Tuning the electron affinity of MgTe (wurtzite) by thickness of a film with (10-10) faces

For MgTe (wurtzite), we look for the thickness of a film with (10-10) faces that gives an electron affinity of 3.44 eV within 0.01 eV. The electron affinity is calculated with PBEsol, using VASP. Runs can be done at 4, 7.9, 11.9 and 15.8 Å, and at no other setting.

The first run, at 7.9 Å, gives 3.42 eV. The result is too low, and one point does not give a direction. A second run at 4 Å gives 2.97 eV. The last step went the wrong way. The next run is on the other side, at 15.8 Å. It gives 3.48 eV. The target lies between the results at 7.9 Å and 15.8 Å. So the next run is at 11.9 Å, which lies between them. It gives 3.45 eV. The result meets the target of 3.44 eV within the tolerance. The search stops here.